This search looks for the uniaxial strain along z at which AlN (wurtzite) has a width of the top valence band of 2.53 eV, within 0.01 eV. Each run uses LDA in the unnamed code. Runs are available only at -3, -2.4, -1.8, -1.2, -0.6 and 0 %.

At -1.8 %, the first run gives 2.58 eV. The value is above the target. The direction is not yet known. A second run at -1.2 % gives 2.53 eV. The search finished after two runs. The last result is within the tolerance.